**Worked solution: a target maximum gap near the Fermi level among point defects in crystals that contain lead**

Problem: which of 13 point defects in crystals that contain lead has a maximum gap near the Fermi level of 2.2 eV, within 0.1 eV? I calculate the maximum gap near the Fermi level with PBE in Quantum ESPRESSO 7.5, one candidate at a time. Earlier calculations give the distance to the site's neighbours of each candidate, as listed below.

<table>
<tr><th>candidate</th><th>crystal structure</th><th>defect</th><th>mean distance to neighbours (Å)</th></tr>
<tr><td>SrAg4PbO4</td><td>C2</td><td>Cl-doped, cell of 30 atoms</td><td>2.5923</td></tr>
<tr><td>SnPb2O4</td><td>P4_2/mbc</td><td>Ta-doped, cell of 28 atoms</td><td>2.0267</td></tr>
<tr><td>Pb3TeSe2</td><td>C2/m</td><td>Bi-doped, cell of 30 atoms</td><td>3.2112</td></tr>
<tr><td>SnPbTeS</td><td>R3m</td><td>As-doped, cell of 28 atoms</td><td>3.0072</td></tr>
<tr><td>Si2PbN4</td><td>I-42d</td><td>Sb-doped, cell of 28 atoms</td><td>2.0095</td></tr>
<tr><td>La2SnPbO6</td><td>R-3</td><td>In-doped, cell of 40 atoms</td><td>2.4613</td></tr>
<tr><td>Pb2SeS</td><td>Pm</td><td>12.5% As</td><td>3.0070</td></tr>
<tr><td>SrGePbO4</td><td>P2_12_12_1</td><td>N-doped, cell of 28 atoms</td><td>1.8622</td></tr>
<tr><td>Ba2ZrPbO6</td><td>P4/mmm</td><td>F-doped, cell of 40 atoms</td><td>2.2248</td></tr>
<tr><td>Ca3PbF8</td><td>Cmmm</td><td>Cl-doped, cell of 24 atoms</td><td>2.9086</td></tr>
<tr><td>Ba2PbO4</td><td>I4/mmm</td><td>5% F</td><td>2.5651</td></tr>
<tr><td>PbTiO3</td><td>P4mm</td><td>10% Al</td><td>1.8058</td></tr>
<tr><td>ZrTi2Pb3O9</td><td>P4mm</td><td>Sb-doped, cell of 30 atoms</td><td>2.2019</td></tr>
</table>

I choose using a trend from earlier results for point defects in crystals that contain lead: where the distance to the site's neighbours is larger, the maximum gap near the Fermi level is mostly smaller.

1. My first choice is Bi-doped Pb3TeSe2, which gives 0.3 eV.
2. The result is below the target. Next I try Ba2PbO4 with 5% F, whose distance to the site's neighbours is smaller (2.5651 Å), and obtain 1.1 eV.
3. To bring the value up I need a smaller distance to the site's neighbours, so I calculate Sb-doped ZrTi2Pb3O9 (2.2019 Å) and find 2.0 eV.
4. A straight line through the last two results puts the target at a distance to the site's neighbours of about 2.1212 Å. Of the crystals left, Ta-doped SnPb2O4 comes nearest (2.0267 Å), and it gives 1.9 eV.
5. With Ta-doped SnPb2O4 I went further from the target, contrary to the rule of thumb. The distance to the site's neighbours alone does not decide the matter, and I go on. Since that falls short, I pick N-doped SrGePbO4, with the smaller distance to the site's neighbours of 1.8622 Å. Its result is 2.2 eV.

This crystal meets the requirement, and the search ends.